Exercise: matching a formation energy within a set of crystals that contain aluminium

Suppose a formation energy of -0.9485 eV/atom is required, within 0.1000 eV/atom. Which of 12 crystals that contain aluminium provides it? We calculate candidates one at a time, using MACE with MACE-MPA-0+D3(BJ). The mean atomic mass of each candidate is already known and listed below.

| candidate | mean atomic mass (u) |
|---|---|
| YAl3O6 (R-3) | 27 |
| AlGaO3 (R3) | 29 |
| Y3AlO6 (Cm) | 39 |
| Al2InAs3 (C222) | 66 |
| Al2BSbAs2 (Cm) | 56 |
| SrZrAl2O6 (R32) | 33 |
| ScAl5N6 (R32) | 22 |
| Al3GaIn2N6 (Cm) | 39 |
| Zn3AlGa2Tl3O12 (Cm) | 56 |
| Mg2AlAgSe4 (I-42m) | 62 |
| Al2SbAs (P3m1) | 63 |
| Al3GaO6 (R32) | 25 |

Here we rely on earlier results for crystals that contain aluminium, in which a higher mean atomic mass mostly goes together with a higher formation energy.

1. Starting with SrZrAl2O6, the calculation gives a formation energy of -3.2371 eV/atom.
2. To bring the value up, the next candidate has a higher mean atomic mass: Mg2AlAgSe4 (62 u). It returns -0.9215 eV/atom.

With this crystal the search ends after two runs.